We want to know the biaxial strain in the (100) plane at which Ti2NbCN2 (Amm2) has an in-plane stress of 3.0 GPa, to within 0.6 GPa. The runs below were done with PET-OMAD-S in UPET. Results can be looked up for the settings -1, -0.5, +0.5 and +1 %, but not for any intermediate setting.

We start at -1 %, which gives -6.4 GPa.

Given that the value is too low and that more stretching needs more tensile stress, the appropriate next setting is +0.5 %. It yields 3.1 GPa.

Since this is within the tolerance, the search is complete.